For WSi2 (I4/mmm), the biaxial strain in the (001) plane is varied until the basal-plane product of resistivity and mean free path comes to 49.67 ×10⁻¹⁶ Ω m² within 0.30 ×10⁻¹⁶ Ω m². Runs use the unnamed code with r2SCAN. The available settings are -2.25, -1.5, -0.75 and 0 %. Runs at other settings are not possible.

The search starts at 0 % with a result of 55.50 ×10⁻¹⁶ Ω m².

The first run was made at an end of the range, and its value exceeds the target. This leaves settings on one side only, and −1.5 %, run next, gives 52.25 ×10⁻¹⁶ Ω m².

From a straight line through the last two results, the target lies near −2.69 %. At −2.25 %, the closest available setting, the result is 49.53 ×10⁻¹⁶ Ω m².

With this result inside the tolerance, the search for 49.67 ×10⁻¹⁶ Ω m² is complete.